Here's the question. At what biaxial strain in the (0001) plane does the Fermi velocity of MoN (WC type) reach 6.092 ×10⁵ m/s, within 0.020 ×10⁵ m/s? We answer it with PBEsol calculations in the unnamed plane-wave code. The choices are 0, +0.8, +1.6 and +2.4 %. Those are the only settings we can run.

At 0 %, the result is 6.425 ×10⁵ m/s. That's our starting point. Too high at the extreme setting. So we can drop that end and look only the other way. +0.8 % is next. The result is 6.325 ×10⁵ m/s. Draw a straight line through the last two runs. It hits the target at about +2.66 %. The nearest setting we can use is +2.4 %. There we get 6.098 ×10⁵ m/s. That is close enough to 6.092 ×10⁵ m/s. The search is done after three runs.